## A target band gap sought within crystals that contain potassium

The question addressed here is which of 12 crystals that contain potassium reaches a band gap of 2.1 eV, with a tolerance of 0.1 eV. It is answered by calculating the band gap with PBEsol in Quantum ESPRESSO, candidate by candidate. The structural parameters on which these values rest were obtained in an earlier relaxation with PBE. The following table lists the candidates together with their mean atomic mass, which is already known.

| candidate | structure | mean atomic mass (u) |
|---|---|---|
| KInTe2 | I4/mcm | 102.3 |
| KLaTi2O6 | Amm2 | 37.0 |
| KNaPd4O6 | R3m | 48.6 |
| K6TaNbO16 | C2 | 31.9 |
| KLiTa2O6 | Amm2 | 50.4 |
| KLaZr2O6 | I-42m | 45.6 |
| K2CuAs | Cmcm | 54.2 |
| K4P3Br3 | Cm | 48.9 |
| K2WCl6 | Fm-3m | 52.7 |
| K2PH4N | Pm | 15.9 |
| KLaZr2O6 | Pmm2 | 45.6 |
| K2WBr5Cl | I4mm | 77.4 |

In earlier results for crystals that contain potassium, those with a higher mean atomic mass have, for the most part, a smaller band gap. The selection of candidates takes this into account.

1. The first candidate is KNaPd4O6, whose band gap comes out as 0.2 eV.
2. Too low. The search turns to K6TaNbO16, whose mean atomic mass of 31.9 u is lower, and finds 2.9 eV.
3. Linear estimation from the two latest results points to a mean atomic mass near 36.8 u. The remaining candidate closest to this is KLaTi2O6 (37.0 u), for which the result is 2.1 eV.

This is close enough to the target of 2.1 eV, and the search concludes with this crystal after three runs.